The target is a lattice parameter c of 7.1107 Å ± 0.0100 Å for Li6BrF5 (P2/m). The required pressure is found from PET-OMAD-S runs in UPET. Calculations are available only at 0, 2, 4 and 6 GPa.

We begin at 0 GPa and obtain 7.1945 Å. Because pressure usually shortens the lattice parameters, a value that is too high points to 4 GPa. It gives 7.0388 Å. A straight line through the last two runs reaches the target at about 2.2 GPa. The nearest available setting, 2 GPa, gives 7.1130 Å. This is within tolerance of the target, and no further runs are needed.